Thickness of a film with (100) faces as a route to a target electron affinity in GeO2 (rutile)

The aim is to find the thickness of a film with (100) faces at which GeO2 (rutile) has an electron affinity of 6.39 eV, within 0.02 eV. Each run is a PBE calculation in CP2K. Only 4.4, 6.6, 8.9 and 11.1 Å are possible as settings for the runs.

At 4.4 Å, the first value is 6.18 eV.
The first run used a setting at one end of the range, and its result was too low. Only settings on one side of it remain. The next run uses 6.6 Å and gives 6.38 eV.
That lies within the tolerance around the target of 6.39 eV. The search stops here.